Screening crystals that contain zirconium for a target density

The task in this entry is to find, among 15 crystals that contain zirconium, one whose density is 7.52 g/cm³ within 0.10 g/cm³. Each candidate is calculated separately with CHGNet 0.3.0 in the chgnet package.

Known beforehand is the mean atomic mass of each candidate. It is listed here.

```
candidate,structure,mean atomic mass (u)
Zr3CN2,Immm,52.3
BaZrO3,cubic perovskite,55.3
ZrO2,Pbcn,41.1
KZr2FeO6,P4/mmm,37.3
ZrWSiN,R3m,79.3
ZrNi,CsCl type,75.0
KLaZr2O6,P4/mmm,45.6
ZrSiO4,I-4m2,30.6
ZrHfTi2O8,C222,41.1
ZrPbN2,P4/nmm,81.6
ZrO2,P4_2/mnm,41.1
PbZrO3,Pnma,69.3
Zr5Te4,I4/m,107.4
SrZrO3,Imma,45.4
Zr3AlCo8,R3m,64.3
```

The choice is guided by a trend seen earlier for crystals that contain zirconium. Where the mean atomic mass is higher, the density is mostly higher as well.

A first calculation, for ZrPbN2, gives a density of 7.98 g/cm³. To bring the value down I take ZrNi, whose mean atomic mass of 75.0 u is lower. It yields 7.53 g/cm³. This crystal fits 7.52 g/cm³, and it ends the search after two runs.